**Matching an effective electron mass within crystals of four elements**

Target: an effective electron mass of 0.455 mₑ ± 0.010 mₑ, among 10 crystals of four elements. Each effective electron mass is calculated individually with PBE in CP2K 2026.2. Earlier calculations give the following values of minimum direct gap for the candidates.

\begin{tabular}{lr}
\hline
candidate & minimum direct gap (eV) \\
\hline
Mg4HfGeO8 (P3m1) & 3.32 \\
CaLa2SnO6 (P2\_1/c) & 3.90 \\
Li2YInO4 (I-4m2) & 2.71 \\
YSc3InN5 (Cm) & 1.29 \\
Sr2ScTaO6 (P4/mmm) & 1.56 \\
Sr2ZrTiO6 (Fm-3m) & 2.34 \\
ScNb2AlO8 (Cm) & 3.60 \\
ZnHgSiS4 (I-4) & 2.03 \\
CsAu3PCl (P3m1) & 0.71 \\
KGe2BiP4 (I-4) & 0.52 \\
\hline
\end{tabular}

Earlier results for crystals of four elements show that those with a larger minimum direct gap mostly have a larger effective electron mass. This guides the choice of the next candidate. Starting with ScNb2AlO8, we obtain an effective electron mass of 1.166 mₑ. Above the target, so the search turns to a smaller minimum direct gap. CsAu3PCl, at 0.71 eV, yields 0.158 mₑ. The last two results, on a straight line, reach the target at a minimum direct gap of about 1.56 eV. We take Sr2ScTaO6 (1.56 eV), the nearest remaining, and get 0.454 mₑ. This is the crystal the search was looking for.